This search looks for the thickness of a film with (110) faces at which the ionisation energy of BaTe (rock salt) equals 4.05 eV, to within 0.02 eV. All runs are done with PBEsol in GPAW. A run can be set up at 4.9, 9.8, 14.7 and 19.7 Å, but not at any other setting.

Starting at 19.7 Å, the calculation gives 3.97 eV. The result of the first run, taken at an end of the available settings, is too low. This leaves the settings on one side only. With 9.8 Å, the calculation gives 4.05 eV. This result is close enough to the target, so no further run is needed.